At which shear strain between [001] and [100] does the mean nearest-neighbour distance of PtSi (Pnma) reach 2.4110 Å, within 0.0007 Å? We answer this with CHGNet 0.3.0 calculations in the chgnet package. The settings available for the runs are 0, +1.5, +3 and +4.5 %, and no others.

First setting: 0 %. Result: 2.4206 Å. The value from the first run, made at the extreme setting, is too high. With only one direction left, we take +3 % next. The result is 2.4134 Å. Following a straight line through the two latest results, the target should lie near +4.0 %. The run at +4.5 %, the nearest setting, gives 2.4097 Å. No setting meets the tolerance. The target 2.4110 Å falls between +3 % and +4.5 %, two neighbouring settings, and the closer of the two is +4.5 % at 2.4097 Å. Interpolating linearly between them gives about +4.0 %.

Below is the full list of runs, kept in the order in which they were done.

```
strain (%)  mean nearest-neighbour distance (Å)
0                                        2.4206
3                                        2.4134
4.5                                      2.4097
```